Candidate crystals that contain zinc for a prescribed transverse speed of sound

The search covers 17 crystals that contain zinc. The target is a transverse speed of sound of 2.6 km/s with a tolerance of 0.1 km/s, and each candidate is calculated singly with PBEsol in the unnamed plane-wave code.

The mean nearest-neighbour distance of every candidate is known from earlier calculations. The following table collects these values.

```
candidate,structure,mean nearest-neighbour distance (Å)
Mn2ZnS3,Immm,2.49
MgZnCd2Te4,I-4,2.70
Mg3ZnGe2O8,R-3m,1.87
HgZnTe2,R3m,2.68
MgZnSi2O6,R3,1.82
SrZnGaPt,R3m,2.69
Zn5CdSe2S4,P3m1,2.35
Zn2GaNO2,Cmc2_1,1.92
Zn4BeTe2Se3,Imm2,2.45
ZnAg2SiSe4,I-4,2.39
MgZn4O5,C2/m,2.12
Mg2ZnCd2S5,Imm2,2.43
TiZn2PbO6,R3,1.96
Zn2HgTe2Se,P3m1,2.57
ZnCu2SiSe2S2,C2,2.24
Mg3ZnF8,Immm,2.00
MgHf4ZnI2N6,I4/mmm,2.28
```

Among crystals that contain zinc, a larger mean nearest-neighbour distance mostly goes with a smaller value of the transverse speed of sound, according to earlier results. The search uses this relation. The first candidate is Zn2GaNO2. Its transverse speed of sound comes out as 3.1 km/s. This result is too high. A crystal with a larger mean nearest-neighbour distance is taken next. This is MgZn4O5, with a mean nearest-neighbour distance of 2.12 Å, and it gives 3.5 km/s. With MgZn4O5, the value moved away from the target instead of toward it. The mean nearest-neighbour distance does not account for everything. The search is continued. Since the result is too high, a candidate with a larger mean nearest-neighbour distance is chosen. ZnAg2SiSe4 has a mean nearest-neighbour distance of 2.39 Å and gives 1.8 km/s. A linear estimate based on the two most recent results suggests a mean nearest-neighbour distance of about 2.26 Å. The nearest remaining crystal is ZnCu2SiSe2S2, whose mean nearest-neighbour distance is 2.24 Å. It gives 2.6 km/s. This is the crystal that was looked for. No further candidate needs to be examined.